NbW2Mo3C6 (P3m1): search over strain along [11-20] under uniaxial stress for a target volume per atom

Question for this entry: at which strain along [11-20] under uniaxial stress does the volume per atom of NbW2Mo3C6 (P3m1) come to 10.587 Å³ (within 0.010 Å³)? I answer it with r2SCAN runs in VASP. I can only run the calculations at 0, +1.5, +3 and +4.5 %.

The first run, at +1.5 %, gives 10.670 Å³. So far the result is too high. I know that stretching a crystal usually gives it more volume, so the next setting to try was 0 %. It gave 10.591 Å³. This is within tolerance, so the search ends after two runs.